# Adjusting share of S replaced by Te to reach a target lattice parameter b in Zn4Be2Se3S3 (Cm)

For Zn4Be2Se3S3 (Cm), the share of S replaced by Te is varied until the lattice parameter b comes to 4.039 Å within 0.010 Å, with each run calculated by PBEsol in VASP 6.6.1. The available settings are 0, 33.3, 66.7 and 100 %, and runs at settings in between are not possible.

At 33.3 %, the first result is 3.854 Å.

The result lies below the target. To find out which way to move, a second run is made at 100 %, giving 4.032 Å.

Being within the tolerance, this result concludes the search.